**Search over pressure for a target lattice parameter c of TaSn2Se3S3 (P3m1)**

Calculations with PBE+D3(BJ) in VASP are used to find the pressure at which the lattice parameter c of TaSn2Se3S3 (P3m1) comes to 17.32 Å, within 0.02 Å. Only the settings 0, 0.5, 1 and 1.5 GPa are available for the runs.

A first run was made at 1 GPa, giving 17.46 Å. With the value so far being too high, the search is moved towards 1.5 GPa, because pressure usually shortens the lattice parameters. This run gives 17.33 Å. The tolerance is met, so the search is ended here.